# Search of bismuth-doped crystals by substitution energy

Goal: a substitution energy of 3.5 eV, within 0.2 eV. Candidates: 12 bismuth-doped crystals. Method: rev-vdW-DF2 in CP2K, one candidate per run.

Each candidate has a known change in volume per atom from earlier calculations. See the table.

```
candidate  crystal structure                                                                defect  change in volume (%)
PtTeS                  P-3m1                                            Bi-doped, cell of 24 atoms                 0.787
HfTiSe4                P-3m1                                            Bi-doped, cell of 24 atoms                 2.670
TiSn2Se5S                 Cm                                            Bi-doped, cell of 27 atoms                 1.560
TaMoSe4                P-6m2                                            Bi-doped, cell of 24 atoms                 4.334
WMoTe2Se2              P-6m2                                            Bi-doped, cell of 24 atoms                 0.053
HfSnTe2S2               P3m1  Bi-doped, −0.5% biaxial strain in the (0001) plane, cell of 24 atoms                 1.034
TaWSe2S2               P-6m2                                            Bi-doped, cell of 24 atoms                 1.766
TaTeSe                 P-6m2                                            Bi-doped, cell of 24 atoms                 2.312
Pb3TeSeS                P3m1                                            Bi-doped, cell of 24 atoms                -0.394
CdGeAs2                I-42d                                            Bi-doped, cell of 40 atoms                 2.327
SnSb2Te4                R-3m                                            Bi-doped, cell of 28 atoms                 0.465
HfTaTe4                P-3m1                                            Bi-doped, cell of 24 atoms                 3.414
```

For bismuth-doped crystals, those with a larger change in volume per atom mostly have a higher substitution energy. This guides the choice. Start with Bi-doped WMoTe2Se2. The result is 1.3 eV. Below the target. The next candidate, Bi-doped TaTeSe, has a larger change in volume per atom of 2.312 %. It gives 2.3 eV. That is too low. So a crystal with a larger change in volume per atom is next: Bi-doped HfTaTe4, with 3.414 %. It gives 3.5 eV. This is the crystal we were looking for.